For TaP (WC type), the biaxial strain in the (11-20) plane giving a volume per atom of 15.53 Å³ (within 0.02 Å³) is determined by PBE calculations in CP2K. Results can be obtained for -2.25, -1.5, -0.75 and 0 %, but not for intermediate or other settings.

At 0 %, the first run yields 15.89 Å³. The result so far is too high. The search continues on the side indicated by the fact that stretching a crystal usually gives it more volume, with -1.5 % giving 15.64 Å³. A straight line through the two latest results meets the target near -2.16 %, so -2.25 % is run next. It gives 15.53 Å³. This lies within the tolerance, and the search is complete.